# Search for the thickness of a film with (11-20) faces that gives MgS (wurtzite) the wanted ionisation energy

Using VASP 6.6.1 with PBEsol, a series of runs for MgS (wurtzite) was made to locate the thickness of a film with (11-20) faces that gives an ionisation energy of 6.22 eV to within 0.01 eV. Runs are restricted to 6, 10.1, 14.1 and 18.1 Å.

Starting at 14.1 Å, the calculation yields 6.51 eV. This is above the target, and since a single run does not show which direction to take, a second run follows at 10.1 Å, giving 6.47 eV. A further step in the same direction, to 6 Å, gives 6.22 eV. Thus 6 Å is the setting sought, with 6.22 eV, reached in three runs.

In the table that follows, each run mentioned above appears in the order in which it was performed.

```
thickness (Å)  ionisation energy (eV)
14.1                             6.51
10.1                             6.47
6                                6.22
```